The question is which of 11 aluminium vacancies in crystals that contain copper has a defect formation energy of 0.80 eV, within 0.10 eV. The defect formation energy is calculated for one candidate at a time with PBEsol in the unnamed code.

The outward shift of the neighbours of every candidate is known from earlier calculations. It is listed below.

\begin{tabular}{lrrr}
\hline
candidate & crystal structure & defect & mean outward shift of neighbours (Å) \\
\hline
AlCu & C2/m & Al vacancy (next to 6 Al and 6 Cu), cell of 29 atoms & -0.1 \\
Al5NiCu & R3m & Al vacancy (site 3 of 5), cell of 27 atoms & 0.0 \\
Ti2AlCuO6 & R3 & Al vacancy, cell of 39 atoms & 0.2 \\
Al2CoCu & P4/mmm & Al vacancy, cell of 31 atoms & 0.0 \\
Al2Cu & Cmcm & Al vacancy (next to 8 Al and 4 Cu), cell of 35 atoms & -0.1 \\
Al2Ni3Cu3 & P-4m2 & Al vacancy, cell of 31 atoms & 0.0 \\
Al2CuAg & Pmmm & Al vacancy, cell of 31 atoms & -0.1 \\
Al4CoCu2Ir & Cmm2 & Al vacancy (site 3 of 3), cell of 31 atoms & 0.0 \\
AlCuAg & Imm2 & Al vacancy, cell of 26 atoms & -0.1 \\
AlCoCu2 & R-3m & Al vacancy, cell of 35 atoms & 0.0 \\
Al7Cu & P2/m & Al vacancy (site 4 of 5), cell of 31 atoms & 0.0 \\
\hline
\end{tabular}

Among aluminium vacancies in crystals that contain copper, a larger outward shift of the neighbours mostly goes with a higher defect formation energy. This rule comes from earlier results. It is used to pick the next candidate. First, the Al vacancy in Al4CoCu2Ir is calculated. It gives 2.93 eV. This is above the target. The next candidate should have a smaller outward shift of the neighbours. The choice is the Al vacancy in AlCu (−0.1 Å), which gives 0.74 eV. This result meets the target of 0.80 eV. The search ends with this crystal.